### Finding the pressure that gives In6SbAs2P3 (P-4m2) a target density

The study seeks the pressure at which In6SbAs2P3 (P-4m2) has a density of 5.443 g/cm³, within 0.030 g/cm³. We run PBEsol in GPAW 26.7.0 to find it. Runs are available at 0, 2, 4, 6 and 8 GPa and at no other setting.

We start at 0 GPa and obtain 5.284 g/cm³. It is known that pressure raises the density. As the present result is too low, the search continues with 4 GPa and finds 5.610 g/cm³.

A straight line through the two latest points meets the target near 2.0 GPa. At 2 GPa, the closest available setting, we obtain 5.456 g/cm³. The value is close enough to the target, so the search concludes after three runs.